The aim is to find the strain along [0001] under uniaxial stress that brings the density of HfTi3P3C (R3m) to 6.11 g/cm³, within 0.01 g/cm³. This is done by a sequence of calculations with PBE in Quantum ESPRESSO. The settings open to calculation are restricted to -4.5, -3, -1.5 and 0 %.

The first run, at 0 %, gives 6.02 g/cm³.
The value obtained so far is too low. Since stretching a crystal usually lowers its density, the next run is made at -1.5 %, which gives 6.05 g/cm³.
From a straight line through the two most recent results, the target is expected at about -4.5 %. At -4.5 %, the closest setting available, 6.11 g/cm³ is obtained.
The deviation from the target of 6.11 g/cm³ is within the tolerance, so the search stops here, after three runs in all.

The complete set of runs discussed above is given in the table that follows, arranged in the order of execution.

| strain (%) | density (g/cm³) |
|---|---|
| 0 | 6.02 |
| -1.5 | 6.05 |
| -4.5 | 6.11 |